For Ni3PtSiGe3 (Pm), the aim is to find the biaxial strain in the (001) plane at which the volume per atom comes to 13.31 Å³, within 0.02 Å³, using PBEsol calculations in Quantum ESPRESSO. Only the settings -3, -2, -1 and 0 % were available for the runs.

Starting at -1 %, the calculation gives 13.44 Å³.

It is known that stretching a crystal usually gives it more volume. With the present value too high, the next run therefore uses -3 %, which yields 13.21 Å³.

According to a linear estimate from the last two runs, the target lies near -2.1 %. The closest available setting, -2 %, gives 13.32 Å³.

Since this result is close enough to the target of 13.31 Å³, the search ends.